Among 11 crystals of space group Cmc2_1, the aim is one with a volume per atom of 13.64 Å³, within 0.09 Å³. Candidates are calculated one after another with PBE+U in VASP. Below is the mean atomic mass of each candidate, which is already known.

| candidate | mean atomic mass (u) |
|---|---|
| EuGdMgP2 | 79 |
| SrGd2Ta2O9 | 65 |
| CaNb2Fe2O9 | 34 |
| Mn2CoBiO6 | 47 |
| BaCaCr4O8 | 37 |
| Ni3Sb2O7 | 44 |
| Sc3MnO6 | 29 |
| Na2Mn3SnO8 | 33 |
| CaTa2Fe2O9 | 47 |
| La2Mn2O7 | 45 |
| BaTa2Cr2O9 | 53 |

For crystals of space group Cmc2_1, earlier results show a larger volume per atom mostly in those with a higher mean atomic mass. The search follows this.

I started with EuGdMgP2. Its volume per atom comes out as 24.24 Å³.

Too high. I moved to a lower mean atomic mass with CaNb2Fe2O9 (34 u), which gives 13.15 Å³.

A linear estimate through the last two results puts the mean atomic mass at about 36 u. The nearest remaining crystal, BaCaCr4O8 at 37 u, gives 13.70 Å³.

BaCaCr4O8 gives 13.70 Å³, which meets the target. The search took three runs.